Target for MoS2 (P6_3/mmc): an electronic permittivity of 12.72, within 0.04. I vary the biaxial strain in the (0001) plane and calculate each setting with PBE+D3(BJ) in VASP. My calculations are restricted to 0, +1.2, +2.4 and +3.6 %, so the answer has to come from those runs.

Starting point: +3.6 %, giving 13.48.

My first run was at one end of the range of settings, and its value came out too high. That leaves only settings on one side, so I ran +1.2 % next. It gives 12.92.

The linear estimate from the last two runs is about +0.3 %. Nearest setting available: 0 %. Result: 12.74.

This is close enough to 12.72, and the search ends.